It is to be determined at which biaxial strain in the (001) plane the in-plane stress of Sc2Si2O7 (C2/m) is -2.47 GPa, with a tolerance of 0.50 GPa. PET-OMat-S+D3(BJ) calculations in UPET are used for this. The choice of setting is confined to -2, -1, +1 and +2 %, as runs cannot be performed anywhere else.

A first run was made at +1 %, giving 2.23 GPa. The result so far is too high. Given that more stretching needs more tensile stress, the appropriate next setting is -2 %, and the value obtained with it is -4.79 GPa.

A linear estimate from the last two runs places the target near -1.0 %. The closest available setting is -1 %, where -2.30 GPa was obtained. As the target is reached within the tolerance, the search is stopped. Three runs were made in all.

The runs reported so far are collected in the following table, in the order in which they were made.

```
strain (%),in-plane stress (GPa)
1,2.23
-2,-4.79
-1,-2.30
```